The question is which of 10 mercury-doped crystals has a substitution energy of 7.96 eV, within 0.30 eV. We calculate the substitution energy with PET-OMat-S in UPET, one candidate at a time. Each candidate's change in volume per atom is already known from earlier calculations, and the table shows them.

```
candidate     crystal structure                                                              defect  change in volume (%)
K2NaAlF6                  Fm-3m                                          Hg-doped, cell of 40 atoms                   7.2
Sc2InN3                   P-3m1  Hg-doped, +3% biaxial strain in the (0001) plane, cell of 24 atoms                   0.3
Al2GaInO6                    Cm                                          Hg-doped, cell of 30 atoms                   5.7
KMgF3          cubic perovskite                                          Hg-doped, cell of 35 atoms                   0.5
Cu3AsS4                  Pmn2_1                                          Hg-doped, cell of 32 atoms                   3.0
LuAl3O6                      R3                                          Hg-doped, cell of 40 atoms                   2.3
Al2In3Sb3As2                R3m                                          Hg-doped, cell of 30 atoms                   0.9
Al3InSb3As                  R3m                                          Hg-doped, cell of 32 atoms                  −0.5
In7Au4Sn                  P-43m                                          Hg-doped, cell of 24 atoms                   0.8
ZnCd2S3                    P3m1                                          Hg-doped, cell of 24 atoms                   0.2
```

We can lean on what is known for mercury-doped crystals. There, those with a larger change in volume per atom have mostly shown a higher substitution energy, and this guides the choice.

Let's begin with Hg-doped KMgF3. Its substitution energy is 4.51 eV. The value is below the target, so we move to Hg-doped LuAl3O6, with its larger change in volume per atom of 2.3 %. It gives 8.02 eV. So this crystal is the match, and the search ends after two runs.